The question considered here is which thickness of a film with (110) faces brings the minimum direct gap of BN (zinc blende) to 2.840 eV, to within 0.090 eV. It is answered by calculations in SIESTA with PBE. Runs were possible at 3.8, 6.4, 9 and 11.5 Å only, and the discussion below is confined to these settings.

Beginning at 9 Å, the first run returns 2.666 eV.

This value is below the target, and a single run does not reveal in which direction the setting should change. A second calculation is therefore made at 11.5 Å, giving 2.893 eV. The deviation from the target is within the tolerance. The search is accordingly complete after two runs.